Matching a target elastic constant C33 within crystals that contain vanadium

Looking among 12 crystals that contain vanadium for an elastic constant C33 of 263.04 GPa within 7.00 GPa. Elastic constant C33 is calculated for one candidate at a time, with MACE-MPA-0 in MACE. The table gives the formation energy of each candidate, taken from earlier calculations.

```
candidate  structure  formation energy (eV/atom)
HfNbV2N4      P4/mmm                      -1.173
TaVBe2Ga2      P-6m2                      -0.160
VMoSe2         P-3m1                      -0.192
MgVN2           P3m1                      -0.851
TiVC             R3m                      -0.535
Hf2Nb3VN6       P3m1                      -1.247
Ta2V2CN3        P3m1                      -0.892
TiVSiC           R3m                      -0.602
RbVCuN2        P-4m2                      -0.264
VMnAs2         P-3m1                      -0.333
VAlC2         P6_3mc                       0.034
V6PdPt        P4/mmm                      -0.186
```

In earlier results for crystals that contain vanadium, the elastic constant C33 is mostly lower when the formation energy is higher. This is used to pick candidates. VAlC2 first: 220.68 GPa. The value lies below the target, and a candidate with a lower formation energy is taken: TaVBe2Ga2 (-0.160 eV/atom), which gives 199.59 GPa. With TaVBe2Ga2 the result moved away from the target. So formation energy is not all that counts, and the search continues. A lower formation energy should bring the value up. So we try TiVC, at -0.535 eV/atom. The result is 259.03 GPa. 259.03 GPa for TiVC meets the target of 263.04 GPa, after three runs.